The task: find, among 8 crystals with the zinc-blende structure, a crystal whose minimum direct gap comes within 0.09 eV of 4.31 eV. VASP 6.6.1 computes one candidate after the other with HSEsol. The atomic positions and cell shapes are relaxed beforehand with r2SCAN. The search can draw on the mean atomic mass, known for all candidates and listed below.

```
candidate,mean atomic mass (u)
AlSb,74.4
AlP,29.0
AlAs,51.0
ZnSe,72.2
SiC,20.0
ZnTe,96.5
SiSn,73.4
BP,20.9
```

In earlier results for crystals with the zinc-blende structure, candidates whose mean atomic mass is higher mostly have a minimum direct gap that is smaller. This guides which one the search tries.

For SiC, the first candidate, the calculation returns 5.69 eV. That is too high, so we pick a crystal with a higher mean atomic mass: AlP, with 29.0 u. It gives 4.10 eV. On a straight line, the target sits at a mean atomic mass around 27.8 u. We pick BP, whose mean atomic mass of 20.9 u comes closest, and obtain 4.33 eV. The result meets the target of 4.31 eV, so this crystal is the answer.